## The substitution energy of selenium-doped crystals and a search for a target value

The task: among 13 selenium-doped crystals, find one whose substitution energy is 4.4 eV, within 0.2 eV. We run r2SCAN+D3(BJ)-ATM in the unnamed code for one crystal at a time. Here is the change in volume per atom of each candidate, as found in earlier calculations.

```
candidate,crystal structure,defect,change in volume (%)
Pt3Te4,R-3m,"Se-doped, cell of 28 atoms",-0.839
Ta2O5,Cmmm,"Se-doped, cell of 42 atoms",-0.098
SiO2,P4_2/mnm,"Se-doped, cell of 24 atoms",5.948
Si2N2O,Cmc2_1,"Se-doped, cell of 60 atoms",1.213
Bi2Te3,R-3m,"Se-doped, cell of 35 atoms",-0.801
NbS2,CdI2 type,"Se-doped, cell of 27 atoms",0.869
Ba2LaTaO6,R-3,"Se-doped, cell of 30 atoms",4.457
Cu2AgPS4,Pmn2_1,"Se-doped, cell of 32 atoms",1.127
La2O3,P-3m1,"Se-doped, cell of 45 atoms",4.160
LiTaO3,R3c,"Se-doped, cell of 40 atoms",4.858
InSbS,C2/m,"Se-doped, cell of 36 atoms",0.522
TiO2,Pnma,"Se-doped, cell of 24 atoms",8.063
BaRuO3,P6_3/mmc,"Se-doped, cell of 30 atoms",5.213
```

To choose, we use what earlier results show for selenium-doped crystals. Those with a larger change in volume per atom mostly have a higher substitution energy as well.

Our first calculation is for Se-doped Ba2LaTaO6. It gives 3.5 eV. Too low. The next candidate should have a larger change in volume per atom. We choose Se-doped BaRuO3, whose change in volume per atom is 5.213 %, and get 4.3 eV. So the search ends here, after two runs. This is the crystal we wanted.